# Dependence of the density of K3TeF (Pm-3m) on the share of F replaced by H

This section determines the share of F replaced by H that brings the density of K3TeF (Pm-3m) to 3.05 g/cm³, to within 0.02 g/cm³, using PBEsol as implemented in GPAW 26.7.0. Calculations are available only at the settings 0, 33.3, 66.7 and 100 %.

The first run, at 66.7 %, gives 2.87 g/cm³. Since the result is too low and its dependence on the setting is not yet known, a second calculation is made at 100 %, giving 2.77 g/cm³. A linear estimate from the last two results places the target near 7 %. The closest setting that can be used is 0 %, and it yields 3.09 g/cm³. Because one of the runs at 0 % and 66.7 % is above the target and the other below it, the search continues at 33.3 %, between them, where the result is 2.98 g/cm³. The search ends without a suitable setting. The target of 3.05 g/cm³ falls between the results for the neighbouring settings 0 % and 33.3 %, yet both lie outside the tolerance. The nearest result is that of 0 %, at 3.09 g/cm³, and linear interpolation places the target at about 12 %.